We seek, among 11 crystals of the Cu3Au type, one with a transverse speed of sound of 3.108 km/s (tolerance 0.050 km/s). Candidates are calculated one by one with SevenNet-l3i5 in SevenNet 0.13.0.

The candidates and their mean nearest-neighbour distances, as found in earlier calculations, are given in the table.

| candidate | mean nearest-neighbour distance (Å) |
|---|---|
| Pd3Ir | 2.781 |
| CoNi3 | 2.484 |
| SrCa3 | 4.003 |
| MnCu3 | 2.610 |
| TiPt3 | 2.794 |
| FeNi3 | 2.502 |
| Ni3Pd | 2.580 |
| FePt3 | 2.756 |
| VPd3 | 2.762 |
| CaSn3 | 3.379 |
| MnZn3 | 2.705 |

In earlier results for crystals of the Cu3Au type, the mean nearest-neighbour distance and transverse speed of sound mostly move in opposite directions, a larger mean nearest-neighbour distance going with a lower transverse speed of sound. This shapes the choice.

Candidate 1 is MnCu3, with a transverse speed of sound of 2.220 km/s.

Since the value falls short of the target, we choose a smaller mean nearest-neighbour distance: CoNi3 (2.484 Å), which gives 3.386 km/s.

Linearly, the target corresponds to a mean nearest-neighbour distance of about 2.514 Å. Among the remaining crystals, FeNi3, with 2.502 Å, is nearest. It gives 3.138 km/s.

That matches the target within the tolerance, and the search is complete after three runs.